Tuning the minimum direct gap of ZnHgSnS4 (I-4) through the strain along [110] under uniaxial stress

To find the strain along [110] under uniaxial stress that gives ZnHgSnS4 (I-4) a minimum direct gap of 1.014 eV (within 0.010 eV), I ran VASP 6.6.1 with PBEsol at several settings. Keep in mind that the settings are limited to -4.5, -3, -1.5 and 0 %.

The starting point was 0 %, which gave 1.228 eV. The value from the first run was too high, and that run already used an extreme setting. So the search can only go one way. -3 % comes next and gives 1.095 eV.

From the last two runs, a linear estimate gives roughly -4.8 %. So I ran -4.5 %, the nearest setting. That gave 1.020 eV. This lies within the tolerance of the target. The search took three runs.